Goal: a density of 9.41 g/cm³ for NiCuAgSn (Pmm2), within 0.01 g/cm³, by tuning the strain along [001] under uniaxial stress. Calculations: PET-OMat-S in UPET 0.3.1. The settings open to me are -3, -1.5, 0, +1.5 and +3 %, and nothing else.

The first run, at 0 %, gives 9.36 g/cm³.

Result is too low. From physics, stretching a crystal usually lowers its density. Next I ran -1.5 %, and it gave 9.40 g/cm³. This is within tolerance, so the search ends after two runs.